This section determines the biaxial strain in the (001) plane at which ZnCu2GeSe4 (I-42m) has a mean nearest-neighbour distance of 2.3785 Å, within 0.0008 Å, using LDA in GPAW. At present, runs can be set up at 0, +1, +2 and +3 % only.

At +1 %, the first run gives 2.3672 Å.

It is known that stretching a crystal usually moves its atoms apart. As the current value is too low, the next setting is +3 %, and it gives 2.3784 Å.

That is close enough to 2.3785 Å, so the search stops after two runs.